The task is to find, among 12 crystals of three elements, a crystal with a longitudinal speed of sound of 3.5 km/s, within 0.2 km/s. The longitudinal speed of sound is computed for one candidate after another, using PBE+D3(BJ) in VASP 6.6.1. The table lists the mean nearest-neighbour distance of each candidate. These values come from earlier calculations.

```
candidate                  mean nearest-neighbour distance (Å)
Al4As3P (Cm)                                            2.4086
LiMgF3 (cubic perovskite)                               2.0980
CuAgS (Cmcm)                                            2.3099
ZnSiN2 (P3m1)                                           1.7807
SrCaH4 (P4/nmm)                                         2.4040
SrCaH4 (P4/mmm)                                         2.3904
GaAlSb2 (P-4m2)                                         2.6603
AlGa3Sb4 (P-43m)                                        2.6566
In2AsP (P-4m2)                                          2.5840
Y2Te2S (R-3m)                                           2.9188
Mg2AsBr (R3m)                                           2.5522
MgAgF3 (cubic perovskite)                               2.1329
```

We can use a trend found in earlier results for crystals of three elements. In these crystals, the longitudinal speed of sound is mostly lower where the mean nearest-neighbour distance is larger. That guides our choice.

We start with SrCaH4 (P4/nmm). The calculation gives 5.6 km/s. This is too high. So we choose a crystal with a larger mean nearest-neighbour distance: Y2Te2S, with 2.9188 Å. It gives 3.4 km/s. The tolerance is met. We have found the crystal after two runs.